This search looks for the biaxial strain in its plane that gives In2TeSe (single layer) an electron affinity of 3.652 eV, to within 0.008 eV. Each run is an HSE06 calculation in VASP 6.6.1. The geometries come from an earlier relaxation with r2SCAN. Runs can be made at -1, 0, +1 and +2 % only.

The search starts at +1 %. This gives 3.596 eV. This is too low. One run does not show which way to go. A second run is made at +2 %. It gives 3.651 eV. The value is within the tolerance of the target, so the search stopped.